**The biaxial strain in the (0001) plane at which Bi2TeI (R-3m) reaches a chosen density**

The aim of this search is to find the biaxial strain in the (0001) plane at which the density of Bi2TeI (R-3m) reaches 7.43 g/cm³, within 0.01 g/cm³. The question is answered with r2SCAN+D3(BJ) calculations in VASP 6.6.1. Only the settings -2.4, -1.6, -0.8 and 0 % are available for the runs.

The first calculation, at -0.8 %, gives 7.34 g/cm³.

Stretching a crystal usually lowers its density, as is known from physics. With the current value too low, this fixes the side on which the next setting lies, and -2.4 % was therefore run. Its result was 7.43 g/cm³. The value now agrees with the target of 7.43 g/cm³ within the tolerance, and the search is complete after two runs.